**Screening crystals that contain sulfur for a target band gap**

This memo covers a search through 14 crystals that contain sulfur for a band gap of 0.72 eV, with a tolerance of 0.08 eV. I run LDA calculations in SIESTA 5.4.2 on one candidate at a time.

The table below gives the known mean atomic mass of each candidate.

```
candidate   structure  mean atomic mass (u)
Zr3HfS4O4        Cmmm                  53.7
Cd2Sn2Se3S         Pm                  91.4
PdPtTeS          Pmm2                 115.3
MgS         rock salt                  28.2
ZrSO           P4/nmm                  46.4
Mg5TeSe2S2       Imm2                  47.1
Zn5TeSe3S        Imm2                  72.3
Zn3SeS2          Imm2                  56.5
NaScS2           R-3m                  33.0
ZnNiS4         P2_1/c                  42.1
Nb2Mo2Se7S       P3m1                  80.2
Ta2WMoS8           Cm                  74.8
RbInS2          I-42d                  66.1
W2SnS6           P3m1                  75.4
```

Earlier results for crystals that contain sulfur show that those with a higher mean atomic mass mostly have a smaller band gap. This relation guides the choice among the candidates. First run: Zn3SeS2, giving 1.90 eV. That is too high, so the next candidate should have a higher mean atomic mass. I chose Cd2Sn2Se3S, whose mean atomic mass is 91.4 u. It gives 0.00 eV. The straight line through the last two results meets the target near a mean atomic mass of 78.2 u, so I ran Nb2Mo2Se7S, whose mean atomic mass of 80.2 u is the closest left. It gives 0.00 eV. The value lies below the target, which points to a lower mean atomic mass. The next candidate is RbInS2, with 66.1 u, and it yields 1.78 eV. A straight line through the last two results puts the target at a mean atomic mass of about 74.5 u. Of the remaining candidates, Ta2WMoS8 comes nearest (74.8 u), and it gives 0.00 eV. A linear estimate from the last two results points to a mean atomic mass near 71.3 u. The closest remaining crystal is Zn5TeSe3S, at 72.3 u, which gives 1.12 eV. Search status: ended without a candidate. The guiding rule, applied to the results so far, places the wanted mean atomic mass between 72.3 u and 74.8 u. None of the candidates I have not yet tried lies in that window. For reference, the closest value I obtained was 1.12 eV, for Zn5TeSe3S.